A target electronic permittivity among crystals that contain calcium

The question is which of 9 crystals that contain calcium has an electronic permittivity of 3.67, within 0.08. We calculate the electronic permittivity one candidate at a time, with PBEsol in the unnamed plane-wave code. The following table lists the minimum direct gap for each candidate, taken from earlier calculations.

<table>
<tr><th>candidate</th><th>minimum direct gap (eV)</th></tr>
<tr><td>Ca2MgS3 (Cc)</td><td>3.5</td></tr>
<tr><td>Ca2ZnO3 (P-3m1)</td><td>3.3</td></tr>
<tr><td>Ca3Ta2O8 (R-3m)</td><td>4.1</td></tr>
<tr><td>CaZnSi2O6 (C2/c)</td><td>4.2</td></tr>
<tr><td>CaPbO3 (R-3)</td><td>1.8</td></tr>
<tr><td>CaMg2Sb2 (P-3m1)</td><td>1.4</td></tr>
<tr><td>CaMg3Se4 (Cm)</td><td>2.4</td></tr>
<tr><td>Ca2Nb2O7 (C2/m)</td><td>4.2</td></tr>
<tr><td>CaTi2PbO6 (Pmm2)</td><td>2.7</td></tr>
</table>

For crystals that contain calcium, earlier results suggest that where the minimum direct gap is larger, the electronic permittivity is mostly lower. That points us toward the next candidate. The first candidate is CaTi2PbO6, and its electronic permittivity comes out as 5.65. We are above the target, so we move to a larger minimum direct gap and take Ca2MgS3 (3.5 eV). The result is 3.89. That is too high, so we turn to a crystal with a larger minimum direct gap: Ca3Ta2O8, whose minimum direct gap is 4.1 eV. It gives 3.69. With this crystal the target of 3.67 is met, and the search ends after three runs.